Finding the share of In replaced by Cd that gives InS (Pnnm) a chosen lattice parameter a

At which share of In replaced by Cd does the lattice parameter a of InS (Pnnm) come to 4.068 Å, within 0.050 Å? The following runs with PBEsol in GPAW settle this. The available settings are 0, 6.25, 12.5 and 25 %. Calculations at any other setting cannot be requested.

The first run, at 6.25 %, gives 4.196 Å. Since the result is too high and a single point says nothing about the direction, we add a run at 12.5 %, which gives 3.933 Å. The search ends without a setting inside the tolerance. The target of 4.068 Å falls between the results of 6.25 % and 12.5 %, two neighbouring settings, but neither lands close enough. The better of them is 6.25 %, at 4.196 Å. Linear interpolation between the two results gives about 9.3 % for the target.